At what strain along [010] under uniaxial stress does InPO4 (Pnma) reach a density of 4.63 g/cm³, to within 0.01 g/cm³? Calculations with PBEsol in VASP can settle this. For this one, runs can be done at -2.4, -1.2, 0, +1.2 and +2.4 % and nowhere in between.

The run at 0 % is the starting point, and it yields 4.66 g/cm³. At this point the result is too high. The physics helps here: stretching a crystal usually lowers its density. So +2.4 % is the sensible next step, and it returns 4.60 g/cm³.

From the last two results, a straight line hits the target at roughly +1.2 %. The nearest setting, +1.2 %, gives 4.63 g/cm³. That is within the tolerance, so the search stops here.